Which of 12 crystals of space group P4/mmm has a longitudinal speed of sound of 5.658 km/s, to within 0.100 km/s? To answer this, the longitudinal speed of sound is calculated candidate by candidate with MACE-MPA-0, using MACE.

The following table lists the mean atomic mass of each candidate, which is already known.

```
candidate    mean atomic mass (u)
TaVC2                       63.98
NiMo                        77.32
Sr2ScTaO6                   49.71
Hf5WN6                      96.69
PtRuW6                     174.90
ZrVC2                       41.55
Ba2Hf3PbO9                  77.42
TaNbSiC                     78.49
Hf2VNi                     116.65
NaYBiI                     111.94
BaZr2PbO6                   62.30
Ba4Zr3SnO12                 56.68
```

Since earlier results for crystals of space group P4/mmm show a lower longitudinal speed of sound mostly accompanying a higher mean atomic mass, this relation serves as a guide in the search. For Hf2VNi, with which the search opens, the result is 3.987 km/s. The result is below the target, so we continue with NiMo, a candidate with a lower mean atomic mass (77.32 u), and obtain 5.952 km/s. The straight line through the last two results hits the target near 83.20 u in mean atomic mass. Of the crystals left, TaNbSiC is nearest, with 78.49 u. It comes out at 6.111 km/s. Contrary to the guiding rule, TaNbSiC moved the result away from the target, indicating that more than the mean atomic mass is involved. We continue with the remaining candidates. Since the result lies above the target, we turn to a crystal with a higher mean atomic mass, namely Hf5WN6 at 96.69 u. It gives 5.691 km/s. With 5.691 km/s, Hf5WN6 satisfies the target of 5.658 km/s, and the search ends after four runs.